A target minimum direct gap of 2.62 eV, with a tolerance of 0.01 eV, is set for Si4SnC5 (P3m1). The required biaxial strain in the (11-20) plane is located by calculations with GFN1-xTB in tblite. Runs are possible only at the following settings: 0, +0.5, +1 and +1.5 %.

The initial calculation is performed at 0 % and yields 2.73 eV. +1 % was chosen next and gave 2.63 eV. It was selected because the first run, made at an extreme setting, gave a value that was too high, which leaves only the settings on one side. The result is close enough to 2.62 eV, so the search is ended. In total, two runs were made.